**A screen of films that contain carbon for a chosen surface energy**

The target is a surface energy of 2.078 J/m², within 0.100 J/m², and the candidates are 10 films that contain carbon. Calculations with PBEsol in CP2K 2026.2 are run for one candidate after another.

Previous calculations have determined the mean nearest-neighbour distance of each candidate. These values are collected in the table below.

```
candidate        crystal structure    film  mean nearest-neighbour distance (Å)
CsCSN(100)                    Pnma   4.1 Å                                 1.78
MoC(110)               zinc blende   8.2 Å                                 1.97
Ta2NbC3(001)                  Immm   4.8 Å                                 2.17
SrC2(110)                   I4/mmm  14.6 Å                                 1.76
TiNbC2(110)                 P4/mmm   6.6 Å                                 2.13
Si3Ge4Sn2C(010)               Imm2   4.0 Å                                 2.44
NbVCO(11-20)                   R3m   4.6 Å                                 2.01
Nb2CN(11-20)                 P-3m1  10.5 Å                                 2.14
Si2GeC(11-20)                  R3m   3.4 Å                                 1.94
HfTi2CN2(010)                 Immm   8.8 Å                                 2.10
```

Previous results for films that contain carbon point to a common trend, in which candidates with a larger mean nearest-neighbour distance mostly have a higher surface energy. This trend is used to pick the next candidate.

The first calculation is for NbVCO(11-20). Its surface energy comes out as 2.715 J/m². The last result exceeds the target, so Si2GeC(11-20) is calculated next, with a smaller mean nearest-neighbour distance of 1.94 Å. It gives 0.641 J/m². By a straight line through the two latest results, the target lies near a mean nearest-neighbour distance of 1.99 Å. So next is MoC(110), at 1.97 Å: 2.068 J/m². This value matches 2.078 J/m² within the tolerance, so this crystal is the one that was looked for.